Our task is to find, among 13 crystals that contain scandium, a crystal with an effective hole mass of 0.69 mₑ, within 0.06 mₑ. Each candidate gets its own r2SCAN+rVV10 calculation in VASP. We know the minimum direct gap of every candidate from earlier calculations. The table shows them.

| candidate | minimum direct gap (eV) |
|---|---|
| BaSc2B2O7 (R32) | 4.5 |
| Sc2Ge2Se5 (P-3m1) | 1.0 |
| ScAlN2 (R-3m) | 3.0 |
| Sc2Se3 (Pnma) | 0.5 |
| ScAlGaN3 (P3m1) | 2.4 |
| ScGeBi3Te7 (P3m1) | 1.1 |
| Y6ScInN8 (P2/m) | 0.9 |
| LaYScAlO6 (R3) | 4.9 |
| ScPbPCl2 (P-6m2) | 1.1 |
| ScGeBi3Se7 (P3m1) | 0.9 |
| ScSbTeSe2 (R3m) | 0.9 |
| ScGeBi3S7 (P3m1) | 1.2 |
| NaScSn2O6 (P4/mmm) | 2.9 |

For crystals that contain scandium, earlier results tell us something useful: when the minimum direct gap is larger, the effective hole mass is mostly larger too. So we let the minimum direct gap steer the search. We try ScGeBi3Te7 first and find 0.28 mₑ. Since we're below the target, we try ScAlGaN3, with its larger minimum direct gap of 2.4 eV. It gives 0.70 mₑ. That matches what we want, so this crystal is our answer.